We look for a bulk modulus of 48.4 GPa, within 9.0 GPa, among 12 crystals of space group R-3m. Each candidate is calculated in turn with PET-MAD-S 1.6 in UPET.

For each candidate, the mean nearest-neighbour distance is already available from earlier work. The table lists them.

```
candidate   mean nearest-neighbour distance (Å)
Pb5Te2S3                                  3.062
Ti3Nb2N5                                  2.145
Ga2TeS                                    2.739
HfTiH4                                    1.952
TaNbSi2                                   2.553
Al2CS                                     2.200
Hf3Ti4N7                                  2.177
Rb2KAu3Sb2                                3.063
Ti4MoC5                                   2.166
Sc4InN5                                   2.248
CsRbBr2                                   3.526
AlCd                                      2.968
```

For crystals of space group R-3m, earlier results suggest that mean nearest-neighbour distance and bulk modulus move in opposite directions: a larger mean nearest-neighbour distance usually means a lower bulk modulus. This is how the candidates are chosen.

Candidate 1 is HfTiH4. The calculation gives 127.4 GPa. Since the value lies above the target, we take Sc4InN5, whose mean nearest-neighbour distance is larger at 2.248 Å. Its result is 197.1 GPa. Contrary to the rule of thumb, Sc4InN5 lands further from the target. The mean nearest-neighbour distance is clearly not all that counts. We continue. Since the value lies above the target, we take Rb2KAu3Sb2, whose mean nearest-neighbour distance is larger at 3.063 Å. Its result is 21.6 GPa. The linear estimate from the last two results is a mean nearest-neighbour distance of about 2.939 Å. The closest remaining candidate is AlCd (2.968 Å). It gives 73.8 GPa. From the last two results, a straight line meets the target at a mean nearest-neighbour distance of roughly 3.014 Å. Among those left, Pb5Te2S3 is nearest with 3.062 Å, and its result is 48.5 GPa. The result is within the tolerance. This is the crystal we were searching for.